# Finding the strain along [010] under uniaxial stress at which KSn3P3 (Pnma) has the required mean nearest-neighbour distance

At which strain along [010] under uniaxial stress does the mean nearest-neighbour distance of KSn3P3 (Pnma) reach 2.6800 Å, within 0.0005 Å? This is answered with PBE calculations in VASP. Calculations can be carried out only at the following settings: -3.6, -2.4, -1.2 and 0 %.

A first run at −3.6 % yields 2.6690 Å. At this stage the value is too low. Given that stretching a crystal usually moves its atoms apart, −2.4 % is the setting to try next, and it gives 2.6732 Å. Drawing a straight line through the last two results points to about −0.5 %. At 0 %, the nearest setting available, the result is 2.6799 Å. Here the result falls within the tolerance, which concludes the search.